Which thickness of a film with (11-20) faces brings the surface energy of CoPdSeO (R3m) to 0.304 J/m² within 0.010 J/m²? Runs with PBE in VASP answer this. The available settings are 4.8, 6.3, 7.9 and 9.5 Å. No other settings can be run.

At 6.3 Å, the first run gives 0.513 J/m². This is too high. One run does not show which way to go, so we try 9.5 Å. It gives 0.308 J/m². The result meets the tolerance. We stop here.